### Reaching a target density in Ba2SrTi3O9 (P4/mmm) by adjusting the strain along [100] under uniaxial stress

For Ba2SrTi3O9 (P4/mmm), the aim is a density of 5.79 g/cm³, within 0.01 g/cm³. The strain along [100] under uniaxial stress is varied, and each setting is calculated with r2SCAN in VASP 6.6.1. Calculations are available only at -4.5, -3, -1.5 and 0 %.

A first run at 0 % gives 5.75 g/cm³. Because stretching a crystal usually lowers its density, the search can respond to a value that is too low in a definite way. It continues with -1.5 %. That run gives 5.79 g/cm³. This meets the target of 5.79 g/cm³ within the tolerance. Two runs were needed in total.